Finding the strain along [1-100] under uniaxial stress that gives HfSeS (P3m1) the wanted band gap

The question is at which strain along [1-100] under uniaxial stress the band gap of HfSeS (P3m1) reaches 0.357 eV, within 0.009 eV. We answer it with PBE calculations in FLEUR. We took the structures as relaxed with PBE+D3(BJ) and then ran the calculations on them. Runs exist for -1.5, -0.75, 0, +0.75 and +1.5 %. Those are the only settings we can pick from.

At 0 %, the first calculation comes out at 0.524 eV. That's over the target, and a single run doesn't show the direction. So we try -1.5 %, and that gives 0.357 eV. Since this is within the tolerance of the target value, there is no need for another run.